# Tuning the lattice parameter c of GaInP2 (R3m) by pressure

Calculations with GFN1-xTB, run in tblite, were set up to find the pressure at which the lattice parameter c of GaInP2 (R3m) reached 19.98 Å, give or take 0.02 Å. Only a fixed set of settings was available for the simulations: 0, 1.5, 3 and 4.5 GPa.

A first calculation at 3 GPa yielded 19.87 Å. With the current value too low, the search drew on a basic fact: pressure usually shortens the lattice parameters. Following it, the next run was made at 0 GPa and gave 20.10 Å. A linear estimate from the last two runs put the target near 1.6 GPa, so the run was made at 1.5 GPa, the closest setting available. It gave 19.98 Å. That was close enough to 19.98 Å, and the search ended after three runs.